For BaZr2PbO6 (I4mm), we seek the strain along [100] under uniaxial stress at which the volume per atom comes to 15.307 Å³ within 0.005 Å³, using MACE-MPA-0 calculations in MACE 0.3.16. Calculations are available only at -0.5, 0, +0.5 and +1 %, so the answer must be chosen from these settings.

The search begins at 0 % with a value of 15.338 Å³.

It is known that stretching a crystal usually gives it more volume. The present value is too high, so the search moves to -0.5 % and obtains 15.308 Å³. The target of 15.307 Å³ is thereby reached within the tolerance, after two runs in total.